### Selection of a crystal by Young's modulus from crystals that contain tungsten

Among 13 crystals that contain tungsten, one with a Young's modulus of 334.46 GPa, within 9.00 GPa, was sought. Candidates were calculated one after another with PET-OMAD-S in UPET 0.3.1. The table below records the formation energy of each candidate, taken from earlier calculations.

```
candidate,formation energy (eV/atom)
TaWMo3As5 (P3m1),-0.27
TiW3C2N2 (P3m1),-0.60
Ta2NbW2C5 (C2/m),-0.33
Ta4W5 (P-3m1),-0.09
HfTaWC3 (P3m1),-0.56
AlW3 (Pm-3n),-0.03
Al2W5Mo (P-4m2),-0.07
VWSi4 (Cmmm),-0.50
Zr3WN4 (P-6m2),-1.50
TaNbWC3 (P3m1),-0.38
TaWGe (P3m1),0.26
W4Si3Ge5 (Imm2),-0.17
Ti2W5 (Fmmm),-0.02
```

The choice of candidates followed a trend seen in earlier results for crystals that contain tungsten: where the formation energy was higher, the Young's modulus was mostly lower.

1. The search began with HfTaWC3, which gave 422.21 GPa.
2. Too high. A higher formation energy was sought, and W4Si3Ge5, at -0.17 eV/atom, gave 356.97 GPa.
3. A straight line through the two latest results set the target near a formation energy of -0.04 eV/atom, so AlW3, at -0.03 eV/atom, was calculated next. It gave 329.35 GPa.

After three runs, AlW3 gave 329.35 GPa, meeting the target of 334.46 GPa.